At which biaxial strain in the (110) plane does the strain normal to the plane of TlCl (rock salt) reach 1.1 %, within 0.2 %? PBEsol calculations in SIESTA answer this. Only -2, -1, +1 and +2 % are available as settings for the runs.

At +1 %, the first calculation yields −1.1 %. We know that a crystal that is stretched in a plane usually gets thinner across it. With the current value too low, this points to −2 %, which yields 2.2 %.

Through the last two results, a straight line hits the target near −1.0 %. At −1 %, the nearest setting we can use, we get 1.1 %. The result meets the target 1.1 % within the tolerance, and we stop here after three runs.

All runs from the steps above appear below, in the order of calculation.

| strain (%) | normal strain (%) |
|---|---|
| 1 | −1.1 |
| −2 | 2.2 |
| −1 | 1.1 |